One at a time, 12 crystals of space group R3 are calculated with WC in SIESTA 5.4.2 until one shows a band gap of 1.5 eV, within 0.1 eV. The following table gives the known mean atomic mass of each candidate.

```
candidate  mean atomic mass (u)
AlFeBi2O6                    60
La5ScO9                      59
AlGa2InO6                    38
Lu2ScAlO6                    52
LiNb2HO6                     29
ZnCd5S6                      68
Y2ScAlO6                     35
HfCd2SnO6                    62
ZrHfCd2O6                    59
LiHf2InO6                    57
HfZn2SiO6                    43
ScAl2BiO6                    40
```

For crystals of space group R3, earlier results indicate that the band gap is mostly smaller where the mean atomic mass is higher. The search uses this as a guide.

For ZnCd5S6, the first candidate, the result is 1.3 eV. Since the result is too low, the next candidate has a lower mean atomic mass. This is HfCd2SnO6, at 62 u, and it gives 1.5 eV. The crystal thus meets the target within the tolerance, and the search ended.